Among 9 crystals of the CdI2 type, which one has a Fermi velocity of 5.75 ×10⁵ m/s, within 0.10 ×10⁵ m/s? Calculations with r2SCAN+rVV10 in VASP check one candidate at a time. The structures come from an earlier relaxation with PBE+D3(BJ). The mean atomic mass of each candidate is already known:

| candidate | mean atomic mass (u) |
|---|---|
| IrTe2 | 149.14 |
| RhTe2 | 119.37 |
| TiSe2 | 68.60 |
| VTe2 | 102.05 |
| TiTe2 | 101.02 |
| ZrTe2 | 115.47 |
| HfTe2 | 144.56 |
| NaS2 | 29.04 |
| TaS2 | 81.69 |

We choose by mean atomic mass. For crystals of the CdI2 type, a higher mean atomic mass has mostly gone with a higher Fermi velocity. First candidate: IrTe2. Result: 6.38 ×10⁵ m/s. Above the target. The next candidate, RhTe2, has a lower mean atomic mass of 119.37 u. It gives 6.97 ×10⁵ m/s. RhTe2 went the wrong way, against the rule of thumb. The mean atomic mass alone does not decide the result. We continue. Since the result is too high, we choose TaS2, whose mean atomic mass of 81.69 u is lower. The calculation gives 5.79 ×10⁵ m/s. This is the crystal we were looking for.